### Locating the share of Bi replaced by As at which MgBi2O6 (P4_2/mnm) reaches a set lattice parameter c

For MgBi2O6 (P4_2/mnm), we look for the share of Bi replaced by As at which the lattice parameter c equals 9.728 Å to within 0.010 Å. Each run uses PBEsol in the unnamed code. We can run the calculation at 0, 6.25, 12.5 and 25 %, but not at any other setting.

Starting from 25 %, the calculation returns 9.559 Å.

Run one was made at the edge of the available settings. Its value was too low, which leaves settings on one side only. Setting 6.25 % comes next and gives 9.733 Å.

With this, the target is met and the search is complete.

Exactly 9.728 Å would occur at about 6.79 %, interpolated between the runs.